The question now is which of 12 films with (010) faces has a work function of 4.531 eV, to within 0.020 eV. I calculate the work function with PBE in CP2K, one candidate at a time. From earlier calculations I already know the mean nearest-neighbour distance of each candidate:

| candidate | crystal structure | film | mean nearest-neighbour distance (Å) |
|---|---|---|---|
| WMoSi4(010) | – | 8 Å, Si at the surface | 2.54 |
| NiSi(010) | Pmmn | 9.9 Å | 2.32 |
| TiAl2(010) | Cmmm | 12.1 Å | 2.73 |
| WMo2(010) | Fmmm | 9.0 Å | 2.68 |
| WMoSi2As2(010) | – | 8 Å, As at the surface | 2.64 |
| Al3Ni2Cu(010) | Cmmm | 6.1 Å | 2.49 |
| WP2(010) | Cmc2_1 | 22.2 Å | 2.29 |
| TaWSi4(010) | Cmmm | 8.0 Å | 2.55 |
| CuAg2Sn(010) | P2_1/m | 9.3 Å | 2.75 |
| TiVSi4(010) | Amm2 | 5.2 Å | 2.47 |
| Cr2SbAs(010) | – | 7 Å, Sb at the surface | 2.53 |
| ZrHfS2O2(010) | – | 7 Å, S at the surface | 2.18 |

Within films with (010) faces, earlier results point to a trend: the mean nearest-neighbour distance and the work function mostly move in opposite directions. I choose the next candidate with this in mind.

The first candidate is TiAl2(010). It gives 4.217 eV. That is too low, so I turn to a crystal with a smaller mean nearest-neighbour distance: Al3Ni2Cu(010), at 2.49 Å. It gives 4.533 eV. The result lies within the tolerance of the target, which makes this the crystal I wanted.